Calculations with rev-vdW-DF2, carried out in VASP, are used to find the share of W replaced by Mo that brings the mean nearest-neighbour distance of WS3 (P4/ncc) to 2.177 Å, within 0.002 Å. Of all possible settings, only 0, 25, 50, 75 and 100 % are covered by calculations.

The first run, at 25 %, gives 2.208 Å. This is too high. A single run does not show which way to go, so a second run is made at 50 %. It gives 2.197 Å. On a straight line through the previous two results the target falls at about 95 %. Running at 100 %, the nearest setting, gives 2.176 Å. That result meets the target of 2.177 Å within the tolerance, so no further runs are needed.